**The pressure at which Ni3Si (Cu3Au type) reaches a target volume per atom**

We determine the pressure at which Ni3Si (Cu3Au type) has a volume per atom of 10.31 Å³. The tolerance is 0.01 Å³. Calculations use PBEsol as implemented in the unnamed plane-wave code. Calculations are available only at 0, 1.5, 3 and 6 GPa.

The initial setting is 0 GPa. It yields 10.37 Å³. The current result is too high. It is known that pressure lowers the volume per atom. This points to 3 GPa, which yields 10.24 Å³.

The last two runs define a straight line. This line meets the target at about 1.4 GPa. We use 1.5 GPa, the nearest available setting, and obtain 10.30 Å³. The target, 10.31 Å³, is thus met within the tolerance. In total the search took three runs.